### Finding a crystal with a given shear modulus among crystals with the half-Heusler structure

We look for a crystal among 10 crystals with the half-Heusler structure whose shear modulus is 35.36 GPa, to within 2.00 GPa. Candidates are calculated one by one with PBE in VASP. The table below lists the mean nearest-neighbour distance of each candidate, taken from earlier calculations.

| candidate | mean nearest-neighbour distance (Å) |
|---|---|
| YRuBi | 2.8868 |
| AlInHg | 2.9078 |
| VCoSi | 2.3456 |
| ScNiSb | 2.6502 |
| ScPdSb | 2.7625 |
| MgCuSb | 2.7070 |
| ScPtSb | 2.7675 |
| TiFeTe | 2.5463 |
| VFeSb | 2.5076 |
| CoPtSi | 2.4230 |

Earlier results for crystals with the half-Heusler structure show that those with a larger mean nearest-neighbour distance mostly have a lower shear modulus. This guides the choice of the next candidate.

First we calculate VCoSi, which gives 105.09 GPa. Since the result exceeds the target, the next choice is YRuBi, whose mean nearest-neighbour distance of 2.8868 Å is larger. It yields 33.50 GPa. That matches the target of 35.36 GPa, so this crystal is the one sought.